**Matching a wanted maximum zone-centre phonon frequency without LO shift within a set of crystals of space group Pmmm that contain silicon**

Which of 12 crystals of space group Pmmm that contain silicon has a maximum zone-centre phonon frequency without LO shift of 431.30 cm⁻¹, within 3.00 cm⁻¹? The maximum zone-centre phonon frequency without LO shift is calculated for one candidate at a time, with PET-MAD-S 1.6 in UPET.

We start from known values of the volume per atom. Earlier calculations give them for all candidates, as listed below.

| candidate | volume per atom (Å³) |
|---|---|
| Hf2TaNbSi4 | 16.59 |
| ZrTaSi2 | 16.89 |
| Ti3NbSi2Ge2 | 15.44 |
| ZrTi2MoSi4 | 15.37 |
| Ti2SiGe | 15.16 |
| TaNbV2Si4 | 14.32 |
| ZrTiV2Si4 | 14.44 |
| HfNbSiGe | 17.25 |
| ZrHfTa2Si4 | 16.79 |
| NbVSi2 | 14.42 |
| HfTaSi2 | 16.52 |
| TiTaSi2 | 15.03 |

We choose candidates using a trend in earlier results for crystals of space group Pmmm that contain silicon. In these, the maximum zone-centre phonon frequency without LO shift is mostly lower when the volume per atom is larger.

The search begins with ZrHfTa2Si4. Its maximum zone-centre phonon frequency without LO shift is 371.40 cm⁻¹.

Too low. A crystal with a smaller volume per atom is next. ZrTiV2Si4 has 14.44 Å³ and gives 372.44 cm⁻¹.

This is under the target. Next is TaNbV2Si4, with a smaller volume per atom of 14.32 Å³. The result is 432.16 cm⁻¹.

The result is close enough to the target of 431.30 cm⁻¹. This crystal is the answer, found after three runs.